Here we have 11 films that contain silicon, and we want the one whose work function is 4.682 eV, give or take 0.050 eV. The work function of each candidate gets calculated with LDA in GPAW 26.7.0, one after the other.

Here is the mean nearest-neighbour distance for every candidate, taken from earlier calculations:

| candidate | crystal structure | film | mean nearest-neighbour distance (Å) |
|---|---|---|---|
| Pt4Si2GePb(100) | – | 7 Å, Pb at the surface | 2.4237 |
| ScCoSi(010) | Pnma | 7.9 Å | 2.3479 |
| NiPdSiGe(010) | Pmn2_1 | 5.5 Å | 2.3234 |
| TaSi2(0001) | P6_222 | 4.4 Å | 2.5395 |
| Na2ZnAlSi2(100) | – | 8 Å, Zn at the surface | 2.6402 |
| Na2AlTlSi2(100) | – | 8 Å, Tl at the surface | 2.6995 |
| NbSiC2(10-10) | P6_3mc | 13.7 Å | 1.9111 |
| NaAlSi(100) | P4/nmm | 6.1 Å | 2.6747 |
| MnFe2Si(110) | Heusler | 7.7 Å | 2.3178 |
| Na2AlSi2Sn(100) | – | 8 Å, Sn at the surface | 2.6879 |
| CaHfSi2(010) | Amm2 | 4.0 Å | 2.5824 |

Here is what guides the choice: among films that contain silicon, a larger mean nearest-neighbour distance mostly goes with a smaller work function, going by earlier results. First up is NaAlSi(100), at 3.953 eV. This undershoots. The search turns to MnFe2Si(110), whose mean nearest-neighbour distance is smaller at 2.3178 Å. The result is 5.130 eV. A linear estimate from the last two results suggests a mean nearest-neighbour distance of roughly 2.4536 Å. The nearest remaining candidate is Pt4Si2GePb(100), with 2.4237 Å, and it gives 4.675 eV. So this is the crystal we were looking for.